## Finding the shear strain between [100] and [010] that gives YSc2InN4 (P2/m) its wanted mean nearest-neighbour distance

The aim is to find the shear strain between [100] and [010] at which YSc2InN4 (P2/m) attains a mean nearest-neighbour distance of 2.258 Å, to within 0.001 Å. Calculations with PBEsol in CP2K provide the answer. We restrict the runs to 0, +1.5, +3 and +4.5 %, and no intermediate settings are computed.

We begin at 0 % and obtain 2.277 Å.

With the first run at the edge of the range and its value too high, every remaining candidate lies on one side. The search turns to +3 % and obtains 2.266 Å.

A straight line through the last two runs reaches the target at about +5.2 %. The nearest available setting is +4.5 %, and it gives 2.258 Å.

This value, 2.258 Å at +4.5 %, meets the target, and the search stops.

The runs discussed above appear in order in the following table.

| strain (%) | mean nearest-neighbour distance (Å) |
|---|---|
| 0 | 2.277 |
| 3 | 2.266 |
| 4.5 | 2.258 |